Among 12 crystals that contain antimony, I search for a longitudinal speed of sound of 5.54 km/s within 0.08 km/s, using PBEsol in the unnamed plane-wave code for one candidate after another. The volume per atom of each candidate is known from earlier calculations and is listed below.

```
candidate     structure  volume per atom (Å³)
Cu3SbTe4          I-42m                 27.16
Mg2Bi3SbO12        Cmm2                 12.45
Ca2Sb            I4/mmm                 30.49
Ga4GeSb2Se        I-42m                 26.10
InB2SbP2           P3m1                 17.89
Cd2SbCl             R3m                 32.29
Al2In2SbAs3        Amm2                 26.87
Ga6Sb3As2P         P3m1                 25.12
AlIn3Sb3As          R3m                 31.47
Al4GeSb2Se        I-42m                 26.38
Mg2BiSb3O12        Cmm2                 11.69
Al3In3SbAs4P         Cm                 25.84
```

For crystals that contain antimony, a larger volume per atom has mostly gone with a lower longitudinal speed of sound in earlier results, and this guided my choice. For Ga6Sb3As2P, the first candidate, I get 4.52 km/s. Too low, so next comes InB2SbP2 with a smaller volume per atom of 17.89 Å³, giving 5.55 km/s. With this result, the search is complete. This is the crystal I was after.